Using LDA in CP2K, I calculated the electron affinity for one candidate at a time, to find which of 10 films with (11-20) faces reaches 4.683 eV within 0.040 eV. The structures were not relaxed in these calculations but had been relaxed with HSE06 before.

Earlier calculations provide the band gap for all of the candidates, which I list here.

<table>
<tr><th>candidate</th><th>crystal structure</th><th>film</th><th>band gap (eV)</th></tr>
<tr><td>InBiO3(11-20)</td><td>R3c</td><td>8.8 Å</td><td>2.32</td></tr>
<tr><td>ZrZnN2(11-20)</td><td>P3m1</td><td>4.9 Å</td><td>1.65</td></tr>
<tr><td>Y2ZnNiO6(11-20)</td><td>R-3</td><td>5.4 Å</td><td>0.39</td></tr>
<tr><td>Zn3HgS4(11-20)</td><td>P3m1</td><td>7.7 Å</td><td>1.81</td></tr>
<tr><td>SnPb3O6(11-20)</td><td>R-3</td><td>11.9 Å</td><td>0.88</td></tr>
<tr><td>Zn2Cd3Te3S2(11-20)</td><td>R3m</td><td>4.3 Å</td><td>2.24</td></tr>
<tr><td>MgTe(11-20)</td><td>NiAs type</td><td>8.4 Å</td><td>1.46</td></tr>
<tr><td>Ga4InP5(11-20)</td><td>R3m</td><td>3.9 Å</td><td>1.82</td></tr>
<tr><td>Al2Ga3SbP4(11-20)</td><td>R3m</td><td>3.9 Å</td><td>1.82</td></tr>
<tr><td>Mg2ZnCdO4(11-20)</td><td>P3m1</td><td>8.3 Å</td><td>1.36</td></tr>
</table>

In earlier results for films with (11-20) faces, the band gaps and electron affinities mostly move in opposite directions, a larger band gap going with a smaller electron affinity. I used this when choosing among the candidates.

I began with Zn3HgS4(11-20), whose electron affinity came out as 4.297 eV. To bring the value up, the next crystal needed a smaller band gap. I took MgTe(11-20), with 1.46 eV, and the result was 4.689 eV. That result identifies the crystal I was looking for, and no further candidates were examined.